For Fe13Co3 (P4/mmm), which biaxial strain in the (001) plane brings the mean nearest-neighbour distance to 2.476 Å, within 0.002 Å? Each trial is a PBE calculation in Quantum ESPRESSO 7.5. The available settings are -3, -1.5, 0, +1.5 and +3 %. There are no runs at any other setting.

At -1.5 %, the result is 2.455 Å. Current value: too low. The physics says that stretching a crystal usually moves its atoms apart, so the next setting is 0 %, and it yields 2.465 Å. Draw a straight line through the last two points: it hits the target near +1.7 %. We take +1.5 %, the closest setting, and get 2.477 Å. That meets the target of 2.476 Å within the tolerance, which ends the search.